## Worked example: the share of La replaced by Sc at which LaLuS3 (Pnma) reaches a given lattice parameter c

Here the share of La replaced by Sc is varied until the lattice parameter c of LaLuS3 (Pnma) lies within 0.02 Å of 6.45 Å. Every run uses PBEsol and the program GPAW. It should be borne in mind that the computations are limited to 0, 25, 50, 75 and 100 %.

A first calculation at 75 % yields 6.32 Å. Since the result is too low and its trend is not yet known, a second calculation is carried out at 25 %, giving 6.51 Å. The straight line through the last pair of points crosses the target at about 41 %, so the next run is at 50 %, the nearest setting. It yields 6.45 Å. That result is close enough to the target of 6.45 Å, and the search ends after three runs.